**Finding the biaxial strain in the (110) plane that sets the in-plane stress of Y2ScInN4 (I4/mmm)**

At which biaxial strain in the (110) plane does the in-plane stress of Y2ScInN4 (I4/mmm) reach 4.6 GPa, within 0.6 GPa? Calculations with PBE in the unnamed plane-wave code answer this. Only the values -2, -1, +1 and +2 % can be sampled in the calculations.

We start at +2 %. The result is 6.6 GPa. The last value was too high. It is known that more stretching needs more tensile stress. This points to -1 % as the next setting. The run gave -3.6 GPa. From a straight line through the last two points, the target lies at about +1.4 %. The run at +1 % gives 3.4 GPa. The search stops here with no result within the tolerance. The neighbouring settings +1 % and +2 % bracket the target of 4.6 GPa. The closer one is +1 %, at 3.4 GPa. A linear estimate between them puts the target at about +1.4 %.